**Finding a crystal with a target minimum direct gap among crystals of two elements**

We search 14 crystals of two elements for a minimum direct gap of 5.39 eV, within 0.30 eV, and calculate the minimum direct gap for one candidate at a time with RPBE in PySCF 2.15.1. The calculations use crystal structures that we relax beforehand with PBEsol. We already know the mean atomic mass of all candidates, as the following table shows.

| candidate | structure | mean atomic mass (u) |
|---|---|---|
| ZrS2 | P4_2/nmc | 52 |
| GeS | R3m | 52 |
| SiO2 | rutile | 20 |
| SiGe5 | P3m1 | 65 |
| K2Te | antifluorite | 69 |
| Ga2O3 | P-3m1 | 37 |
| SiO2 | P6_222 | 20 |
| WS3 | P4/mbm | 70 |
| BN | zinc blende | 12 |
| SnC | P3m1 | 65 |
| LiI | rock salt | 67 |
| LiF | wurtzite | 13 |
| SnO2 | P6_322 | 50 |
| SiGe | Pmma | 50 |

Earlier results show a trend for crystals of two elements. When their mean atomic mass is higher, their minimum direct gap is mostly smaller, so I let this guide the choice.

The search opens with BN, which gives 8.83 eV. To bring the result down, we look for a crystal with a higher mean atomic mass. Ga2O3, at 37 u, gives 2.54 eV. This is below the target, so we pick a crystal with a lower mean atomic mass next: LiF, with a mean atomic mass of 13 u. It gives 8.02 eV. This is above the target, so we pick a crystal with a higher mean atomic mass next: SiO2 (rutile), with a mean atomic mass of 20 u. It gives 5.25 eV. The search stops here, after four runs, because this crystal meets the target closely enough.